# A target band gap among crystals of space group Cm

Calculations with PBE0 in VASP are made, candidate by candidate, to find which of 12 crystals of space group Cm reaches a band gap of 3.9 eV within 0.1 eV. The crystal structures had been relaxed beforehand with r2SCAN. Known values of mean atomic mass for all candidates are given in the following table.

```
candidate    mean atomic mass (u)
ScAl3O6                      22.2
VZnAsO6                      31.9
HfSnO4                       60.2
Mg4IBr7                      65.3
Zr2Hf2SeS7                   70.2
Si3Ge5                       55.9
Al4In2As3P3                  54.6
YSc2AlN4                     32.7
CdHgPbTe2Se                 142.4
LuScC3N6                     30.9
AlGaSbAs                     73.3
ZrHfTi2O8                    41.1
```

A trend is known from earlier results for crystals of space group Cm: a higher mean atomic mass mostly goes with a smaller band gap. It is applied here to guide the choice.

For YSc2AlN4, the first candidate, a band gap of 2.1 eV is obtained. A lower mean atomic mass is sought because the last value is too low. The candidate LuScC3N6 (30.9 u) is taken and gives 3.9 eV. The crystal sought is thereby found, and no further candidates are examined.